Calculations with PET-OMAD-S, run in UPET, are used here to find the pressure that brings the density of MgReBiSb (I4/mmm) to 10.39 g/cm³ within 0.02 g/cm³. The search is confined to 0, 1, 2 and 3 GPa, as these are the only settings at which runs can be made.

Starting at 0 GPa, the calculation gives 10.25 g/cm³.

The result so far is too low, and physics points the way: pressure raises the density. Moving accordingly to 1 GPa gives 10.40 g/cm³.

This lands close enough to the target of 10.39 g/cm³, and the search stops there.